Search among crystals with the wurtzite structure by maximum zone-centre phonon frequency without LO shift

Among 9 crystals with the wurtzite structure, the aim is a maximum zone-centre phonon frequency without LO shift of 722.8 cm⁻¹ within 20.0 cm⁻¹. Candidates are calculated one after another with revPBE+D3(BJ) in CP2K.

Earlier calculations give the following values of volume per atom for the candidates.

| candidate | volume per atom (Å³) |
|---|---|
| ZnSe | 22.4 |
| ZnS | 19.2 |
| BAs | 13.2 |
| ZnO | 12.2 |
| BP | 11.1 |
| AlSb | 28.5 |
| InSb | 34.8 |
| GaN | 11.6 |
| BN | 5.8 |

Since earlier results for crystals with the wurtzite structure show a lower maximum zone-centre phonon frequency without LO shift mostly where the volume per atom is larger, the candidates are chosen with this in mind. The first candidate is BN, with a maximum zone-centre phonon frequency without LO shift of 1134.2 cm⁻¹. With the value above the target, ZnS is tried next for its larger volume per atom of 19.2 Å³. The result is 349.5 cm⁻¹. Linear estimate from the last two results: a volume per atom of about 12.8 Å³. Nearest among those left is BAs with 13.2 Å³. Its result is 726.6 cm⁻¹. The target of 722.8 cm⁻¹ is met within the tolerance by this crystal, and no further candidates are needed.